For Al4SbAsP2 (Pmm2) I looked for the biaxial strain in the (010) plane that gives a maximum zone-centre phonon frequency without LO shift of 419 cm⁻¹, accepting a deviation of up to 1 cm⁻¹. The calculations were done with PET-OMat-S in UPET. Runs are available only at -3, -2, -1 and 0 %.

A first calculation at 0 % yields 390 cm⁻¹.

I began at one end of the available settings. The value was too low, so the only settings left to try were on one side, and I continued with −2 %. It gave 409 cm⁻¹.

From the last two runs, a linear estimate points to about −3.1 %, so I chose −3 % as the nearest available setting. It gives 419 cm⁻¹.

That meets the target within tolerance. I ended the search after three runs.